The volume per atom of crystals of space group I4/mcm and the search for a target value

We searched 10 crystals of space group I4/mcm for one with a volume per atom of 15.1 Å³, within 0.8 Å³. Each candidate was calculated in turn with PET-OMat-S+D3(BJ) in UPET. For each candidate, the table gives the known mean atomic mass.

```
candidate,mean atomic mass (u)
NaAlTe2,76
KAlTe2,80
KCuH3,21
MgSnO3,38
KInTe2,102
LaAlO3,43
MgTiO3,24
MgZrO3,33
NaGaTe2,87
SrCu2B2O6,30
```

Earlier results for crystals of space group I4/mcm show that those with a higher mean atomic mass mostly have a larger volume per atom. We used this to guide the choice.

The first candidate is MgTiO3. Its volume per atom is 10.4 Å³.

The result falls short of the target. LaAlO3, with its higher mean atomic mass of 43 u, gives 10.9 Å³.

To raise the result, we chose NaAlTe2, whose mean atomic mass is higher (76 u). This gives 27.5 Å³.

The search ended without a match. From the results so far and the search rule, the wanted crystal should have a mean atomic mass between 43 u and 76 u. None of the untried candidates lies in this range. The closest result was that of LaAlO3, with 10.9 Å³.